Screening crystals of space group P-43m that contain antimony for a wanted effective hole mass

Which of 8 crystals of space group P-43m that contain antimony has an effective hole mass of 0.136 mₑ, within 0.008 mₑ? To answer this, candidates are calculated one after another with r2SCAN in VASP.

The table below lists the minimum direct gap of every candidate, taken from earlier calculations.

| candidate | minimum direct gap (eV) |
|---|---|
| Al4SbAs3 | 1.08 |
| Y2Mg3Sb4 | 1.75 |
| Al4SbP3 | 0.87 |
| Hf4CoIr3Sb4 | 1.33 |
| Al4Sb3As | 1.29 |
| Sc2Hg3Sb4 | 0.74 |
| In4SbP3 | 0.34 |
| Al4Sb3P | 1.26 |

The choice was guided by earlier results for crystals of space group P-43m that contain antimony, among which those with a larger minimum direct gap mostly also have a larger effective hole mass.

The first candidate is Y2Mg3Sb4, and its effective hole mass comes out as 0.402 mₑ. This is too high, so a crystal with a smaller minimum direct gap is next: Sc2Hg3Sb4, whose minimum direct gap is 0.74 eV. It gives 0.137 mₑ. This crystal is therefore the one the search was looking for.